### Determination of the biaxial strain in the (100) plane at which WMoSeS3 (Cm) attains a specified in-plane stress

At which biaxial strain in the (100) plane does the in-plane stress of WMoSeS3 (Cm) come to 7.08 GPa, to within 0.80 GPa? This is answered here by PET-OMat-S+D3(BJ) calculations using UPET 0.3.1. The available settings are restricted to -3, -1.5, +1.5 and +3 %.

Starting at -3 %, the calculation yields -8.32 GPa. Because more stretching needs more tensile stress, a value that is too low indicates on which side the search should continue. Accordingly, -1.5 % is tried next, and -3.85 GPa is obtained.

From a straight line through the two latest points, the target is expected at about +2.2 %. A run at +1.5 %, the nearest possible setting, gives 3.67 GPa. A straight line through the last two runs reaches the target at about +2.9 %. The nearest available setting, +3 %, gives 7.06 GPa. The tolerance is met, and no further runs are needed. In all, four runs were made.